We run VASP with PBEsol on La2Sc2SiSn (I4mm) and change the biaxial strain in the (001) plane until the density lands on 5.374 g/cm³, within 0.005 g/cm³. We can only run calculations at -0.5, 0, +0.5 and +1 %, so those are the settings we have to work with.

Our first try is at 0 %, and it comes out at 5.412 g/cm³.

Right now we are too high. Here the physics helps: stretching a crystal usually lowers its density. That points us to +0.5 %, which gives 5.376 g/cm³.

That falls inside the tolerance around the target, and we are done after two runs.